Finding a crystal with a target maximum zone-centre phonon frequency without LO shift among crystals of three elements

This search targets a maximum zone-centre phonon frequency without LO shift of 419 cm⁻¹ (within 30 cm⁻¹) among 13 crystals of three elements. I calculate candidates one by one with MACE-MPA-0 in MACE 0.3.16. Earlier calculations give the bulk modulus for each candidate, as summarised below.

```json
[
  {"candidate": "ZnSiN2", "structure": "R3m", "bulk modulus (GPa)": 162.97},
  {"candidate": "TaV2N3", "structure": "P-6m2", "bulk modulus (GPa)": 253.96},
  {"candidate": "FeNi3B4", "structure": "Pm", "bulk modulus (GPa)": 246.59},
  {"candidate": "Ni4SiGe3", "structure": "R3", "bulk modulus (GPa)": 140.29},
  {"candidate": "Ti3NbO8", "structure": "C222", "bulk modulus (GPa)": 136.51},
  {"candidate": "Ru4Si3Ge", "structure": "R3", "bulk modulus (GPa)": 170.96},
  {"candidate": "Zr2ZnPt", "structure": "P4mm", "bulk modulus (GPa)": 125.82},
  {"candidate": "Si3SnO8", "structure": "Pmmm", "bulk modulus (GPa)": 245.53},
  {"candidate": "In2Ni3Sn", "structure": "P6/mmm", "bulk modulus (GPa)": 105.03},
  {"candidate": "Sc5BN6", "structure": "R32", "bulk modulus (GPa)": 154.90},
  {"candidate": "In4SbAs3", "structure": "P-43m", "bulk modulus (GPa)": 47.48},
  {"candidate": "Ti2SiGe", "structure": "Pmn2_1", "bulk modulus (GPa)": 146.34},
  {"candidate": "CaAlCd", "structure": "P-62m", "bulk modulus (GPa)": 40.17}
]
```

Among crystals of three elements, a higher bulk modulus has mostly gone with a higher maximum zone-centre phonon frequency without LO shift in earlier results, and I rely on this to choose among the candidates.

I begin with In2Ni3Sn and find a maximum zone-centre phonon frequency without LO shift of 224 cm⁻¹. Too low. A crystal with a higher bulk modulus comes next, namely Ti2SiGe at 146.34 GPa, which gives 344 cm⁻¹. Following a straight line through the last two results, the target should lie near a bulk modulus of 172.16 GPa. The closest remaining candidate, Ru4Si3Ge at 170.96 GPa, gives 416 cm⁻¹. The value agrees with 419 cm⁻¹ within the tolerance, so this crystal is the answer to the search.